Using MACE with MACE-MPA-0, Debye temperature is calculated candidate by candidate to find which of 14 crystals that contain aluminium reaches 492.3 K within 20.0 K.

Below, the candidates are listed with their known mean atomic mass.

| candidate | mean atomic mass (u) |
|---|---|
| AlGaSe3 (R3c) | 66.72 |
| ZnAl4Ni (I422) | 38.67 |
| Li2AlGaO4 (C222_1) | 21.82 |
| Al2Fe (I4/mmm) | 36.60 |
| ScAlCu2O4 (P-3m1) | 32.88 |
| Al5SbAs5P (Cm) | 55.19 |
| LaYAl2O6 (R-3) | 37.78 |
| YAl3O6 (C2/m) | 26.58 |
| Al2CuO4 (spinel) | 25.93 |
| Al4GaSb2As3 (I-4m2) | 64.59 |
| VMn3Al2B4 (Cm) | 31.30 |
| AlCoAg (P3m1) | 64.59 |
| AlGa3In4N8 (P-4) | 50.47 |
| Al5InAg6O12 (P-31m) | 45.37 |

Earlier results for crystals that contain aluminium indicate that those with a higher mean atomic mass mostly have a lower Debye temperature, which is used to guide the search. For ZnAl4Ni, the first candidate, the calculated Debye temperature is 422.3 K. Since the value is too low, ScAlCu2O4 is tried next, having a lower mean atomic mass of 32.88 u. It yields 479.6 K. The result matches the target of 492.3 K, so this crystal is the one sought.